## Determination of the thickness of a film with (010) faces that yields a prescribed work function in Ga (Cmce)

At which thickness of a film with (010) faces does the work function of Ga (Cmce) come to 4.36 eV, within 0.02 eV? This is determined below with PBE in GPAW. The settings considered here are restricted to 3.9, 7.8, 11.7 and 15.6 Å.

Starting at 7.8 Å, the calculation gives 4.27 eV. As the value lies below the target and one run alone does not indicate the trend, 3.9 Å is tried next, giving 4.04 eV. The previous step was in the wrong direction. The next run is therefore made at 15.6 Å, on the opposite side, and gives 4.50 eV. The results at 7.8 Å and 15.6 Å enclose the target. A run at 11.7 Å, between the two, gives 4.36 eV. This lies within the tolerance, and the search was concluded after four runs.